## Effect of share of S replaced by Se on the lattice parameter a of LaS (rock salt)

Sought here is the share of S replaced by Se at which LaS (rock salt) attains a lattice parameter a of 6.111 Å, within 0.010 Å, as calculated with PBE in Quantum ESPRESSO. Only the following settings are available for the runs: 0, 33.3, 66.7 and 100 %.

A first run at 66.7 % results in 6.033 Å. Too low so far. A single run cannot show the direction, so the next run is at 100 %, which gives 6.106 Å. This lies within the tolerance, and the search ends here.